## Searching crystals that contain niobium for a given density of states near the Fermi level

There are 12 crystals that contain niobium to choose from, and the goal is a density of states near the Fermi level of 0.872 states/eV per atom within 0.020 states/eV per atom. Candidates are calculated in turn with PBE in FLEUR MaX-R8.1. These runs start from structures that had already been relaxed with r2SCAN.

For each candidate the mean atomic mass is already available, as listed here.

| candidate | structure | mean atomic mass (u) |
|---|---|---|
| NbGa2 | P6/mmm | 77.45 |
| NbAg | CsCl type | 100.39 |
| KScNb2O6 | P4/mmm | 36.59 |
| NbWC2 | Pmm2 | 75.19 |
| NbSi | Cmmm | 60.50 |
| HfNbRe2 | C2/m | 160.95 |
| HfTiNbN3 | P3m1 | 60.21 |
| Ti3NbSi2Ge2 | Pmmm | 54.74 |
| NbPt2Mo5 | P-4m2 | 120.35 |
| TaNbP2 | Pmmn | 83.95 |
| Nb4CN2 | I4/mmm | 58.81 |
| TiTaNb2C4 | P2/m | 57.83 |

Earlier results for crystals that contain niobium show that those with a higher mean atomic mass mostly have a higher density of states near the Fermi level. That guides the choice of the next candidate.

1. Starting with KScNb2O6, the calculated density of states near the Fermi level is 0.486 states/eV per atom.
2. That is too low, so the next pick has a higher mean atomic mass: NbAg, with 100.39 u. It gives 0.884 states/eV per atom.

That is within the tolerance, so this crystal is the one being looked for.